Which biaxial strain in the (001) plane gives AlGa4Sb2As3 (Cm) a density of 4.935 g/cm³? The tolerance is 0.009 g/cm³. Runs with SevenNet-l3i5 in SevenNet settle this. Only the settings -1.6, -0.8, 0, +0.8 and +1.6 % are available for runs.

A first calculation at +1.6 % yields 4.854 g/cm³.
The result up to now is too low. The relevant fact is that stretching a crystal usually lowers its density. This points toward +0.8 %. At +0.8 % the value is 4.897 g/cm³.
Drawing a straight line through the last two results gives about +0.09 %. The closest setting available is 0 %. It yields 4.940 g/cm³.
This lies within the tolerance, and the search ends.

Every run is listed in the table that follows. The rows keep the order in which the runs were made.

| strain (%) | density (g/cm³) |
|---|---|
| 1.6 | 4.854 |
| 0.8 | 4.897 |
| 0 | 4.940 |